**The band gap of Al2AsP (Pmn2_1) as a function of thickness of a film with (110) faces**

The question for Al2AsP (Pmn2_1) is which thickness of a film with (110) faces puts its band gap at 4.752 eV, allowing 0.090 eV either way. We find out with GLLB-SC calculations in GPAW. Before these calculations, the structures were relaxed with a different method, r2SCAN. Only the settings 3.4, 6.8, 10.2 and 13.6 Å were available for the calculations.

Our first run is at 6.8 Å, and it comes out at 3.129 eV. This is too low, but a single point does not show the direction, so we make a second run at 10.2 Å. The result is 3.057 eV. The step went in the wrong direction. We turn around and run at 3.4 Å, which gives 4.691 eV. Since the result now agrees with the target within the tolerance, no further runs are needed.